Among 12 crystals of three elements, the question is which has a formation energy of −3.25 eV/atom, within 0.10 eV/atom. To answer it, candidates are calculated in turn with PBEsol in SIESTA. For each candidate, the mean nearest-neighbour distance is already known from previous calculations:

| candidate | structure | mean nearest-neighbour distance (Å) |
|---|---|---|
| ZrPtP2 | P4/nmm | 2.616 |
| Ta2NbP3 | P-62m | 2.420 |
| Co4Si3Ge | R3 | 2.319 |
| Ge3Sn4Pb3 | Imm2 | 2.749 |
| Na3YF6 | Fm-3m | 2.322 |
| CaHgBi | half-Heusler | 3.089 |
| CsMn2P2 | I4/mmm | 2.517 |
| NbMoAs4 | Cm | 2.592 |
| GaIn7N8 | Pmm2 | 2.118 |
| Ti2CN | R-3m | 2.117 |
| KAlF4 | I-4m2 | 1.878 |
| Ta3WN2 | Imm2 | 2.143 |

Within crystals of three elements, the formation energy has mostly been higher where the mean nearest-neighbour distance is larger, according to earlier results. This rule, limited to crystals of three elements, steers the choice of candidates.

The first candidate is Co4Si3Ge, with a formation energy of −0.60 eV/atom.

Since the result lies above the target, we turn to a crystal with a smaller mean nearest-neighbour distance. This is KAlF4, at 1.878 Å, and it gives −3.28 eV/atom.

This is close enough to −3.25 eV/atom, so this crystal is the answer to the search.